### Searching among crystals of space group I-42m for a particular maximum zone-centre phonon frequency without LO shift

Among 8 crystals of space group I-42m, I looked for a maximum zone-centre phonon frequency without LO shift of 273.9 cm⁻¹ to within 20.0 cm⁻¹, calculating one candidate at a time with PET-OMat-S in UPET.

Before choosing, it helps to look at the volume per atom of the candidates, which earlier calculations have already supplied. The table below gathers them.

```
candidate   volume per atom (Å³)
MgCd2HgS4                   25.5
Rb3TaSe4                    46.9
ZnAu2SnSe4                  27.0
NaAg2PS4                    22.9
Mg3BeO4                     10.8
ScZr2AgO6                   12.8
ZnAu2SnTe4                  32.7
VAu4O4                      15.8
```

In earlier results for crystals of space group I-42m, a larger volume per atom is mostly paired with a lower maximum zone-centre phonon frequency without LO shift. I used that pattern to decide which candidate to try.

1. I began with ScZr2AgO6 and got 776.9 cm⁻¹.
2. Since the value is too high, I chose Rb3TaSe4, with a volume per atom of 46.9 Å³, which is larger. The result is 265.1 cm⁻¹.

That meets the target of 273.9 cm⁻¹, so this crystal is the one.